For TaNbC2 (R-3m) I looked for the biaxial strain in the (0001) plane that gives a Fermi velocity of 7.832 ×10⁵ m/s, accepting a deviation of up to 0.009 ×10⁵ m/s. The calculations were done with MS2 in VASP. The geometries come from an earlier relaxation with LDA. Only the following settings can be run: -1.5, -1, -0.5 and 0 %.

My first setting was -1 %, which gives 7.954 ×10⁵ m/s. The value is above the target. With only one point I cannot tell which way to move, so I ran a second calculation at -0.5 %, which gives 7.892 ×10⁵ m/s. The straight line through the last two results meets the target at about -0.02 %. At 0 %, the closest setting, the result is 7.835 ×10⁵ m/s. That meets the target within tolerance. I ended the search after three runs.